**Which pressure brings the band gap of Zn2Al2O5 (P6_3/mmc) to a set value?**

At which pressure does the band gap of Zn2Al2O5 (P6_3/mmc) reach 2.278 eV, within 0.010 eV? You answer this with PBEsol calculations in Quantum ESPRESSO. Only the settings 0, 4, 8 and 12 GPa are available for runs.

You start at 0 GPa and obtain 2.069 eV. Since the first run sits at an end of the available range and falls short of the target, the search continues on the one side that is left. The next run uses 8 GPa and gives 2.210 eV. Drawing a straight line through the last two results puts the target near 11.9 GPa. The run at 12 GPa, the nearest setting, gives 2.274 eV. This lies within the tolerance, so the search stops.